The band gap of Ge (diamond) is to reach 0.54 eV, within 0.08 eV, by a suitable choice of thickness of a hydrogen-capped film with (001) faces. Calculations with PBEsol in GPAW 26.7.0 find it. The search is restricted to 4.3, 10, 15.6 and 21.3 Å, since no other settings can be run.

A first run at 4.3 Å yields 2.09 eV. Result of the first run: too high, at the end of the range. Hence the search continues on the one remaining side, with 10 Å, which gives 1.09 eV.

The last step pointed the right way but stopped short. At 21.3 Å, further on, the result is 0.49 eV. This is within the tolerance, and the search stops here, after three runs.